## Searching over the strain along [001] under uniaxial stress for a wanted mean nearest-neighbour distance of Ir (fcc)

We look for the strain along [001] under uniaxial stress at which Ir (fcc) has a mean nearest-neighbour distance of 2.7280 Å. A result within 0.0010 Å of this counts as a match. All runs use PBE in SIESTA 5.4.2. We cannot choose any setting we like here. The only ones we can run are 0, +1.2, +2.4 and +3.6 %.

As a starting point we choose +3.6 %, and the calculation gives 2.7110 Å. A value that is too low at an extreme setting narrows the search a good deal: only the settings on one side are left. Following this, we move on to +2.4 %. The calculation gives 2.7190 Å.

A linear estimate from the last two runs puts the target at about +1.0 %. The nearest setting we can use is +1.2 %, which gives 2.7282 Å. That result lies within the tolerance, and we can stop here. The search took three runs.